Among 13 crystals that contain strontium, we look for one with a density of 6.44 g/cm³, to within 0.10 g/cm³. Calculations use SevenNet-0 in SevenNet, one candidate per run.

The mean atomic mass of each candidate is already known and listed below:

```
candidate            mean atomic mass (u)
SrCaPd4As4 (C2/m)                      85
SrMnCuAs2 (I-4m2)                      71
BaSr2Hf3O9 (P4/mmm)                    66
SrRu2PbO6 (P4/mmm)                     59
SrO2 (Cmcm)                            40
Sr2TiMnO6 (Fm-3m)                      37
SrDyCdSbO6 (F-43m)                     58
SrGe2PbO6 (P4/mmm)                     54
Ba2SrHf3O9 (P4/mmm)                    69
SrMnAuAs2 (I-4m2)                      98
BaSrGe2O6 (P4/mmm)                     47
SrCaTi2O6 (I4mm)                       32
BaSrZrHfO6 (F-43m)                     59
```

Among crystals that contain strontium, a higher mean atomic mass has mostly gone with a higher density in earlier results, and this guides which candidate we try.

The calculation for SrCaTi2O6, our first candidate, gives a density of 4.32 g/cm³.

That's too low, so next is a crystal with a higher mean atomic mass: BaSrZrHfO6, at 59 u. It gives 6.62 g/cm³.

From the last two results, a linear estimate places the target at a mean atomic mass of about 57 u. Among the candidates left, SrDyCdSbO6 with 58 u is nearest. It gives 6.62 g/cm³.

That result is too high, so a crystal with a lower mean atomic mass comes next: SrGe2PbO6, whose mean atomic mass is 54 u. It gives 7.63 g/cm³.

The result for SrGe2PbO6 moved away from the target, against the rule of thumb, so the mean atomic mass is not all that counts. The search goes on. As the value exceeds the target, a crystal with a lower mean atomic mass is chosen next. This is Sr2TiMnO6, at 37 u, and the result is 5.26 g/cm³.

Drawing a straight line through the two latest results gives a mean atomic mass of about 45 u. We take BaSrGe2O6, at 47 u the closest of those left, and get 6.41 g/cm³.

At 6.41 g/cm³, the result for BaSrGe2O6 meets the target of 6.44 g/cm³. In total we needed six runs.